The question here is at which pressure the volume per atom of Sc2SeS2 (I-4m2) reaches 23.432 Å³, within 0.100 Å³. We answer it with WC calculations in SIESTA 5.4.2. We were able to run the calculations at 0, 1.5, 3 and 6 GPa, and at no other settings.

A first calculation at 0 GPa gives a value of 23.693 Å³. With the value too high, the choice of the next setting follows from the fact that pressure lowers the volume per atom. Accordingly, 1.5 GPa is tried next, and it yields 23.199 Å³. Since the settings 0 GPa and 1.5 GPa are neighbours and their results bracket the target of 23.432 Å³ without either falling within the tolerance, no available setting satisfies the requirement. The closest is 1.5 GPa, which gives 23.199 Å³. A straight-line estimate puts the target at about 0.8 GPa.